**Pressure as a handle on the elastic constant C12 of Rh (fcc)**

At which pressure does the elastic constant C12 of Rh (fcc) reach 290 GPa, to within 4 GPa? We answer this with PBEsol calculations in Quantum ESPRESSO. Runs are possible only at the following settings: 0, 5, 10, 15 and 20 GPa.

The first run, at 10 GPa, gives 252 GPa. Too low so far, and with one point the direction is unknown. The run at 15 GPa gives 272 GPa. A linear estimate from the last two runs puts the target near 19.5 GPa. We run at 20 GPa, the closest setting available, and get 292 GPa. The result lies within the tolerance, and the search is done after three runs.